Finding a target maximum zone-centre phonon frequency without LO shift for AuSn (NiAs type) by varying the biaxial strain in the (0001) plane

At which biaxial strain in the (0001) plane does the maximum zone-centre phonon frequency without LO shift of AuSn (NiAs type) reach 153 cm⁻¹, within 1 cm⁻¹? We answer this with calculations using HSE06 in the unnamed code. Runs are available at -2.4, -1.2, 0, +1.2 and +2.4 % and at no other settings.

Our starting point is -1.2 %, which gives 149 cm⁻¹.

This falls short of the target. To find out which way to move, we make a second run at -2.4 %, which gives 144 cm⁻¹.

A straight line through the last two runs reaches the target at about -0.2 %. The nearest available setting is 0 %, which gives 153 cm⁻¹.

That result is close enough to 153 cm⁻¹, and we can stop.